## Selecting from films that contain silicon by net spin moment per atom

There are 11 films that contain silicon to choose from. We want a net spin moment per atom of 1.01 μB, with a tolerance of 0.03 μB. VASP 6.6.1 computes one candidate at a time with r2SCAN. Before these calculations, the structures had been relaxed with PBE.

Each candidate's density of states near the Fermi level was calculated before. The values are listed here.

| candidate | crystal structure | film | DOS within 0.2 eV of the Fermi level (states/eV per atom) |
|---|---|---|---|
| La2Ni2SiC3(010) | – | 9 Å, Si at the surface | 0.4 |
| Co2PtRuSi4(100) | – | 9 Å, Pt at the surface | 0.4 |
| V3GaCo3Si2(110) | – | 12 Å, Ga at the surface | 0.4 |
| VSi2(0001) | P6_422 | 6.4 Å | 0.3 |
| FeRu2Si(110) | Heusler | 8.3 Å | 0.7 |
| ZrTiCoSi2(100) | I-4m2 | 5.7 Å | 0.5 |
| TiV3Co3Si2(110) | – | 12 Å, Ti at the surface | 0.4 |
| Fe2SiGe(100) | P2_1 | 13.7 Å | 0.7 |
| CoMoSi(110) | half-Heusler | 3.9 Å | 0.5 |
| ZrVW2Si4(010) | – | 10 Å, V at the surface | 0.5 |
| PrAg2Si2(100) | I4/mmm | 4.2 Å | 0.9 |

The choice rests on earlier results for films that contain silicon. There, a higher density of states near the Fermi level mostly comes with a larger net spin moment per atom.

The first calculation is for ZrVW2Si4(010). It yields 0.53 μB.

Too low. The next candidate needs a higher density of states near the Fermi level. We take FeRu2Si(110), at 0.7 states/eV per atom. The result is 1.01 μB.

This crystal meets the target of 1.01 μB. The search stops here.